### Setting the lattice parameter c of Ta2O5 (Pbam) by variation of share of Ta replaced by Nb

For Ta2O5 (Pbam), the share of Ta replaced by Nb is varied until the lattice parameter c comes to 3.5516 Å within 0.0010 Å. Method: PBEsol, program: VASP 6.6.1. Calculations can be carried out at 0, 25, 50, 75 and 100 % and at no other settings.

The search begins at 0 %, which gives 3.5720 Å. With the first value too high and the first setting already at the edge of the range, all remaining candidates lie on one side. The run at 25 % followed, giving 3.5656 Å.

By a straight line through the two latest results, the target lies at about 80 %. The run at 75 %, nearest to it, gives 3.5516 Å. The value is within the tolerance, and the search was stopped here, after three runs.